I ask at which thickness of a film with (110) faces the mean nearest-neighbour distance of CuBr (zinc blende) reaches 2.41 Å, within 0.01 Å, and answer this with r2SCAN calculations in GPAW. The settings available to me were 4, 6.1, 8.1 and 10.1 Å, and I have no results in between.

I start at 8.1 Å and obtain 2.39 Å. The value so far falls short of the target. To find the right direction, I make a second run at 4 Å and find 2.37 Å. I reverse direction and go to 10.1 Å, because the last step went the wrong way. It gives 2.41 Å. The result agrees with 2.41 Å within the tolerance, which concluded the search. In total I made three runs.